Choice of biaxial strain in the (001) plane for a required band gap in ZnSn3O4 (Pmm2)

Task: find the biaxial strain in the (001) plane at which the band gap of ZnSn3O4 (Pmm2) reaches 1.006 eV, within 0.020 eV. Calculations use PBE+D3 in CP2K. Runs are possible at 0, +1, +2 and +3 % only.

The first run is at 0 %. It gives 0.734 eV. The first run used a setting at the end of the range. Its result was too low. Only settings on one side remain. The next run uses +2 %. It gives 0.995 eV. The result is close enough to 1.006 eV. The search ends here, after two runs.